At which shear strain between [001] and [010] does the mean nearest-neighbour distance of HfPdSi (Pnma) reach 2.5650 Å, within 0.0008 Å? I answer this with PBE calculations in VASP. Runs are available at 0, +0.75, +1.5 and +2.25 % and at no other setting.

My first run, at 0 %, gives 2.5759 Å. My first run already used a setting at one end of the range, and its value came out too high. That leaves only settings on one side, so I try +1.5 % next. It gives 2.5652 Å. This is within the tolerance of the target, so I stop here after two runs.